Tuning the band gap of W4Te3Se5 (Cm) through the biaxial strain in the (100) plane

The band gap of W4Te3Se5 (Cm) should come to 0.72 eV, within 0.01 eV. Runs with rev-vdW-DF2 in CP2K search for the biaxial strain in the (100) plane that gives it. Before these calculations, the crystal structures had been relaxed with PBE+D3(BJ). Settings are limited to 0, +0.8, +1.6 and +2.4 %.

The first run, at +2.4 %, gives 0.64 eV. The opening run took the outermost setting and fell short of the target. This leaves a single direction open. Moving to +0.8 % gives 0.72 eV. The run at +0.8 % gives 0.72 eV, which meets the target of 0.72 eV.